For Si3Ge3N8 (Pm), the biaxial strain in the (100) plane is sought at which the mean nearest-neighbour distance equals 1.783 Å to within 0.001 Å. The calculations use MACE-MPA-0 in MACE. Only the settings -2.4, -1.2, 0, +1.2 and +2.4 % are available for runs.

At 0 %, the first calculation yields 1.771 Å. It is known that stretching a crystal usually moves its atoms apart. With the current value too low, this points to +2.4 % as the next setting, which gives 1.783 Å. This agrees with the target of 1.783 Å within the tolerance. The search stops.